Control of the electron affinity of BN (single layer) by share of B replaced by Al

We searched for the share of B replaced by Al at which the electron affinity of BN (single layer) equals 1.61 eV to within 0.06 eV. All runs used PBEsol as implemented in Quantum ESPRESSO. Only the settings 0, 33.3, 66.7 and 100 % can be computed.

At 66.7 %, the first calculation gave 2.10 eV.
Since one run alone gives no direction and the value was too high, a second run followed at 100 %. It yielded 2.44 eV.
The last two runs define a straight line that meets the target at roughly 19 %. The nearest setting we could use was 33.3 %, and it gave 1.63 eV.
This run, at 33.3 %, gave 1.63 eV and met the target. In total, the search took three runs.